Locating the share of S replaced by Te at which Pb4SeS3 (Pmmm) reaches a target lattice parameter c

For Pb4SeS3 (Pmmm), we vary the share of S replaced by Te until the lattice parameter c matches 8.570 Å within 0.030 Å. All runs use SevenNet-0 in SevenNet. The available settings are limited to 0, 33.3, 66.7 and 100 %.

The first run, at 33.3 %, gives 8.787 Å. This is too high, and a single run does not show which way to go, so we add a run at 66.7 %. It gives 9.003 Å. The value moves away from the target. We therefore turn to 0 %, on the opposite side, and obtain 8.576 Å. The result meets the target of 8.570 Å within the tolerance, so the search stops after three runs.